For YClO (P4/nmm) I look for the thickness of a film with (100) faces that brings the ionisation energy to 8.8 eV within 0.1 eV. The runs are PBE0@PBE calculations done in GPAW 26.7.0. Before these calculations I relaxed the crystal structures with a different method, PBE. Calculations can be done at 3.9, 5.9, 7.8 and 9.8 Å and at no other settings.

A first calculation at 9.8 Å yields 7.5 eV. I began at an extreme setting, and the value came out too low. That leaves the settings on a single side, and of these I take 5.9 Å next. The result is 8.1 eV. The direction was right but the step too short. At 3.9 Å, further on, the result is 8.8 eV. This result lies close enough to 8.8 eV, and the search ends after three runs.